The density of GaInSbAs (R3m) as a function of biaxial strain in the (0001) plane

For GaInSbAs (R3m), the biaxial strain in the (0001) plane is sought at which the density equals 5.813 g/cm³ to within 0.020 g/cm³. The calculations employ LDA and were run in VASP 6.6.1. Runs are possible at -1.5, 0, +1.5 and +3 % and at no other settings.

The initial run was made at 0 % and produced 5.688 g/cm³. Because stretching a crystal usually lowers its density, a value that is too low indicates which side of the range to pursue. The run at −1.5 % was chosen on that basis and yields 5.806 g/cm³. The result is within the tolerance, so no further runs are required.